Target for this search: a density of 7.1 g/cm³, within 0.4 g/cm³, among 13 crystals that contain platinum. Candidates are calculated in turn with MS-B86bl in VASP. The mean atomic mass is already known for each candidate and is listed below.

```
candidate           mean atomic mass (u)
Co3Pt (Cu3Au type)                    93
PtRu3 (Cu3Au type)                   125
GdMg2Pt9 (R-3m)                      163
Al3Pt (P6_3/mmc)                      69
Fe3Pt (Cu3Au type)                    91
PtSi2 (Pnnm)                          84
PtSn4 (Ccce)                         134
Ti2PtSi2 (P4/mbm)                     69
AgPt (P4/nmm)                        151
Pd3PtSi8 (Pm-3m)                      62
AuPt (R-3m)                          196
PtSi4 (Ccce)                          61
AgPt (P4/mmm)                        151
```

For crystals that contain platinum, earlier results indicate that density is mostly higher where mean atomic mass is higher. The search uses this to pick candidates.

Starting with GdMg2Pt9, the calculation gives 15.7 g/cm³. Since the result is above the target, PtSi2 is chosen next for its lower mean atomic mass of 84 u. Its result is 8.8 g/cm³. Next, Pd3PtSi8 is chosen, since its mean atomic mass of 62 u lies nearest to the 65 u given by a straight line through the last two results. It gives 6.4 g/cm³. The value lies below the target. A candidate with a higher mean atomic mass is needed. Al3Pt, at 69 u, gives 7.2 g/cm³. This crystal is the one that was looked for, and the search ends here.